This part searches for a value of the biaxial strain in the (0001) plane that brings the mean nearest-neighbour distance of WSeS (P-6m2) to 2.482 Å. Results within 0.002 Å count as a match. The method is GFN1-xTB, and the program is tblite 0.8.0. We were limited to runs at 0, +1.5, +3 and +4.5 %.

At 0 %, the first run gives 2.460 Å.

So far the result is too low. Since stretching a crystal usually moves its atoms apart, the next setting should be +1.5 %. The run with +1.5 % gives 2.470 Å.

Following a straight line through the last two points, the target lies near +3.3 %. The next run is therefore at +3 %. It gives 2.482 Å.

The result matches 2.482 Å within the tolerance. So the search stops after three runs.